**Search over biaxial strain in the (0001) plane for a set mean nearest-neighbour distance in WMoSe4 (P-6m2)**

This brief seeks the biaxial strain in the (0001) plane that brings the mean nearest-neighbour distance of WMoSe4 (P-6m2) to 2.5765 Å within 0.0010 Å, using GFN1-xTB in tblite. The available settings are limited to 0, +1.2, +2.4 and +3.6 %.

A first run at +1.2 % yields 2.5565 Å. Current value: too low. As stretching a crystal usually moves its atoms apart, the search turns to +2.4 %, which returns 2.5664 Å. By a linear estimate the target lies at about +3.6 %. The nearest setting is +3.6 %, and it returns 2.5770 Å. That is close enough to 2.5765 Å, and the search finishes here.